Search for the biaxial strain in the (001) plane at which GaAl3N4 (Cm) reaches a target density

For GaAl3N4 (Cm), the biaxial strain in the (001) plane is varied until the density is 4.075 g/cm³ within 0.005 g/cm³. All runs use PET-MAD-S 1.6 in UPET. Runs are possible only at the following settings: -1, -0.5, 0, +0.5 and +1 %.

First run at −0.5 %: 4.050 g/cm³.

The current value is too low. It is known that stretching a crystal usually lowers its density. The next setting is therefore −1 %, giving 4.078 g/cm³.

This meets the target within the tolerance. The search ends after two runs.